For SiC (NiAs type), we search for the thickness of a film with (10-10) faces that gives a mean nearest-neighbour distance of 1.979 Å, within 0.001 Å, using LDA as implemented in SIESTA. We compute this quantity only at 5, 7.4, 9.9 and 12.4 Å.

The search begins at 9.9 Å, which yields 1.987 Å.

Being too high, this result needs a second run to indicate the direction. At 12.4 Å, we obtain 1.993 Å.

Going to the other side, to 5 Å, gives 1.965 Å, as the previous step moved the wrong way.

With the target between the values at 5 Å and 9.9 Å, the next run goes to 7.4 Å. It yields 1.979 Å.

This run satisfies the tolerance and completes the search.